Which of the crystals that contain cadmium meets the maximum zone-centre phonon frequency without LO shift target

Among 12 crystals that contain cadmium, one with a maximum zone-centre phonon frequency without LO shift of 183.0 cm⁻¹, within 7.0 cm⁻¹, is sought. Each candidate gets its own PET-MAD-S 1.6 calculation in UPET. Candidates with their known mean atomic mass:

| candidate | mean atomic mass (u) |
|---|---|
| CdCu3S4 (P3m1) | 53.9 |
| Zn4CdTeSe4 (R3m) | 81.7 |
| In3Cd2Ag3 (P-6m2) | 111.6 |
| ZnCdSe2 (R3m) | 83.9 |
| CdSb2 (Pna2_1) | 118.6 |
| BaLaCd10 (Pmmm) | 116.7 |
| Cd4Au (Ccce) | 129.3 |
| Cd2Sn2Te3S (Pmmm) | 109.6 |
| MgCdHg2S4 (Pmm2) | 83.3 |
| Cd2SnPb2S5 (R3m) | 91.8 |
| Cd4TeSe2S (Pm) | 95.9 |
| Mg5Cd3Se8 (P222) | 68.2 |

The choice follows earlier results for crystals that contain cadmium: those with a higher mean atomic mass mostly have a lower maximum zone-centre phonon frequency without LO shift.

First candidate: MgCdHg2S4, with a maximum zone-centre phonon frequency without LO shift of 345.2 cm⁻¹. That is too high, so the next candidate should have a higher mean atomic mass: Cd4Au, with 129.3 u, which gives 148.6 cm⁻¹. A linear estimate from the last two results points to a mean atomic mass near 121.3 u. The closest remaining candidate is CdSb2, at 118.6 u, which gives 181.0 cm⁻¹. The search ends here, with this crystal as the answer.